For Al2InBN4 (P-42m) I look for the strain along [001] under uniaxial stress at which the phonon-limited electron mobility at 300 K along the stress comes to 628.96 cm²/(V s), within 7.00 cm²/(V s), using PBEsol calculations in Quantum ESPRESSO. The mobility also draws on other calculations: HSE06 bands from VASP, and GGA electron–phonon couplings from Quantum ESPRESSO. I can only run the calculation at -2, -1, 0, +1 and +2 %, so I will restrict the search to these settings.

At +2 % I obtain 648.90 cm²/(V s). My first run used a setting at one end of the range, and the value came out too high. That leaves settings on one side only, so I try 0 % next, which gives 567.84 cm²/(V s).

With the target somewhere between the results at 0 % and +2 %, I choose +1 % next. There I get 613.72 cm²/(V s). I cannot reach 628.96 cm²/(V s) with the settings available. The neighbours +1 % and +2 % bracket it without either being within the tolerance. My best choice is +1 %, with 613.72 cm²/(V s), and a straight line between the two results suggests about +1.4 %.